Which of 11 films with (100) faces has a minimum direct gap of 3.596 eV, within 0.100 eV? We calculate the minimum direct gap one candidate at a time with PBEsol in Quantum ESPRESSO.

From earlier calculations, the mean nearest-neighbour distance of every candidate is already known:

\begin{tabular}{lrrr}
\hline
candidate & crystal structure & film & mean nearest-neighbour distance (Å) \\
\hline
RbAuO2(100) & Cmcm & 11.8 Å & 2.19 \\
AlIn2Sb3(100) & I-4m2 & 9.1 Å & 2.74 \\
TiGeO4(100) & Cmmm & 12.8 Å & 1.85 \\
NbAlO4(100) & C2/m & 5.8 Å & 1.84 \\
Sc2O3(100) & C2/m & 17.2 Å & 2.05 \\
NaSbO3(100) & Pnma & 5.5 Å & 2.01 \\
SiGeN2O(100) & P2\_1 & 9.6 Å & 1.68 \\
AlInO3(100) & C2/m & 12.6 Å & 1.85 \\
GaIn2SbAs2(100) & Imm2 & 8.6 Å & 2.54 \\
Al6SbAsP4(100) & – & 8 Å, Sb at the surface & 2.36 \\
Al2B3N5(100) & C2 & 12.5 Å & 1.59 \\
\hline
\end{tabular}

The choice is guided by earlier results for films with (100) faces: where the mean nearest-neighbour distance is larger, the minimum direct gap is mostly smaller.

Starting from Al6SbAsP4(100), the calculated minimum direct gap is 1.361 eV.

With the result too low, we turn to SiGeN2O(100), which has a smaller mean nearest-neighbour distance (1.68 Å). Result: 3.042 eV.

Since the result falls short, the next pick has a smaller mean nearest-neighbour distance: Al2B3N5(100) at 1.59 Å, yielding 3.566 eV.

With 3.566 eV, Al2B3N5(100) reaches the target of 3.596 eV. This took three runs.